## Pressure needed for a chosen minimum direct gap in Li2HfF6 (P-31m)

We look for the pressure at which Li2HfF6 (P-31m) has a minimum direct gap of 8.497 eV. A deviation of up to 0.004 eV is accepted. Each run is an r2SCAN calculation with the unnamed plane-wave code. Runs can be done at 0, 3, 6 and 9 GPa and nowhere else. Any answer has to come from one of these settings.

We start at 0 GPa. The result is 8.414 eV.

The opening run used one end of the settings. Its value is below what we want. Only the settings on one side can help now. With 6 GPa, the result is 8.472 eV.

The last two runs suggest, by a straight line, a setting of about 8.6 GPa. The closest we can use is 9 GPa. It gives 8.498 eV.

That is close enough to 8.497 eV. We stop after three runs.